The aim of this search is to identify, among 11 films that contain thorium, one whose surface energy equals 0.811 J/m² to within 0.030 J/m². Each candidate was calculated individually with VASP at the r2SCAN level. The following table lists, for each candidate, the mean nearest-neighbour distance established in earlier calculations.

| candidate | crystal structure | film | mean nearest-neighbour distance (Å) |
|---|---|---|---|
| ThB12(001) | Fm-3m | 7.6 Å | 1.7636 |
| ThN(001) | rock salt | 10.2 Å | 2.4054 |
| ThS(110) | rock salt | 4.0 Å | 2.8450 |
| ThTl3(111) | Cu3Au type | 8.2 Å | 3.2791 |
| ThSO(100) | P4/nmm | 5.9 Å | 2.4754 |
| ThSb(001) | rock salt | 9.4 Å | 3.1037 |
| ThSiO4(110) | I4_1/amd | 5.0 Å | 1.7547 |
| ThSb2(100) | P4/nmm | 4.4 Å | 3.0203 |
| Th3Na(111) | Cu3Au type | 5.7 Å | 3.3664 |
| ThSeO(100) | P4/nmm | 6.0 Å | 2.5212 |
| ThAl2(11-20) | P6/mmm | 6.6 Å | 2.7960 |

For films that contain thorium, earlier calculations indicate that the surface energy is mostly lower where the mean nearest-neighbour distance is larger. This relation informed the order in which candidates were examined.

We began with ThSiO4(110), obtaining a surface energy of 1.246 J/m². Since the result is too high, a candidate with a larger mean nearest-neighbour distance was selected, namely ThB12(001) (1.7636 Å), which gives 3.651 J/m². That ThB12(001) lies further from the target than expected shows that the mean nearest-neighbour distance is not all that matters. Being above the target, this result points to a larger mean nearest-neighbour distance. ThTl3(111), with 3.2791 Å, was therefore calculated next and gives 0.756 J/m². The result is under the target, so we moved to ThSb2(100), a crystal with a smaller mean nearest-neighbour distance (3.0203 Å). Its value is 0.802 J/m². This crystal meets the requirement, and no further candidates were examined.